### Band gap of SiO2 (rutile) as a function of isotropic strain

The aim is to establish the isotropic strain for which the band gap of SiO2 (rutile) lies within 0.10 eV of 6.54 eV. To this end, runs at several settings were made with r2SCAN in the unnamed plane-wave code. The available settings are restricted to -5.64, -4.07, -0.91, -0.62, 0, +0.92, +0.94 and +1.9 %, and no intermediate values can be computed.

The initial run is made at −0.91 %. It gives 6.99 eV. As the result is too high and its dependence on the setting is not yet known, a second run is carried out at −0.62 %. The value obtained is 6.84 eV.

A straight line through the last two runs reaches the target at about −0.040 %. The nearest available setting is 0 %, which gives 6.51 eV. This result agrees with the target of 6.54 eV within the tolerance, and the search ends after three runs.